Using PBEsol in VASP 6.6.1, we search for the strain along [0001] under uniaxial stress at which the minimum direct gap of MgCdS2 (P3m1) equals 1.90 eV within 0.01 eV. Only the settings -1.5, 0, +1.5 and +3 % are available for runs.

The first run, at -1.5 %, gives 1.94 eV. Result of the first run: too high, at the end of the range of settings. The search therefore continues on the one remaining side, with +1.5 %, which gives 1.85 eV. A straight line through the last two results meets the target at about -0.2 %, so we run at the nearest available setting, 0 %, and get 1.90 eV. That lies within tolerance of the target of 1.90 eV. The search ends after three runs.